In this exercise we search among 10 crystals that contain magnesium for one whose band gap is 1.277 eV within 0.090 eV. Each candidate is calculated in turn with PBE in SIESTA. For each candidate, the mean nearest-neighbour distance has been calculated before, and we gather these values in the table below.

```
candidate	structure	mean nearest-neighbour distance (Å)
Mg3HgSe2S2	Cm	2.53
Mg3CdF8	Cmcm	2.05
MgTiCdSnO6	R3	2.03
Mg3Te2Se	P-6m2	2.92
CaLaMg4	F-43m	3.27
MgCdSe2	R3m	2.63
SrMg2	cubic Laves	3.40
MgZnGe2O4	P3m1	2.06
MgAl2	cubic Laves	2.88
Mg3Sn	Cu3Au type	3.18
```

Earlier results for crystals that contain magnesium show that mean nearest-neighbour distance and band gap mostly move in opposite directions, so that a larger mean nearest-neighbour distance tends to go with a smaller value of band gap. We use this to guide the choice among the candidates. The search opens with Mg3CdF8, whose band gap is 4.941 eV. The value lies above the target, so the next candidate should have a larger mean nearest-neighbour distance. We take CaLaMg4, with 3.27 Å, and obtain 0.000 eV. A linear estimate from the last two points places the target at a mean nearest-neighbour distance of roughly 2.95 Å. We therefore take Mg3Te2Se (2.92 Å), the nearest of those left, and obtain 0.539 eV. If the last two results are joined by a straight line, the target falls at a mean nearest-neighbour distance of about 2.44 Å. The remaining candidate closest to this is Mg3HgSe2S2, with 2.53 Å, and we find 1.600 eV. A straight line through the last two results puts the target at a mean nearest-neighbour distance of about 2.65 Å. Of the candidates left, MgCdSe2 comes nearest with 2.63 Å, and it gives 1.339 eV. The result meets the condition, so this is the crystal sought, found after five runs.